### Reaching a set lattice parameter c in AcClO (P4/nmm) by changing the share of Cl replaced by Br

The question is at which share of Cl replaced by Br the lattice parameter c of AcClO (P4/nmm) reaches 7.6118 Å, within 0.0200 Å. We answer it with r2SCAN calculations in the unnamed code. The settings we can actually compute are 0, 25, 50, 75 and 100 %, and no others.

The first run, at 0 %, gives 7.1392 Å. The first run used a setting at the end of the range. Its result was too low. Only settings on one side remain. The next run uses 25 %. It gives 7.2566 Å. Right direction, too short a step. At 50 %, further on, we get 7.4074 Å. A linear estimate through the last two runs points to about 84 %. We run the nearest setting, 75 %, and obtain 7.4994 Å. That step went the right way but not far enough, so we go on to 100 %. It gives 7.5982 Å. That is inside the tolerance. No further runs are needed.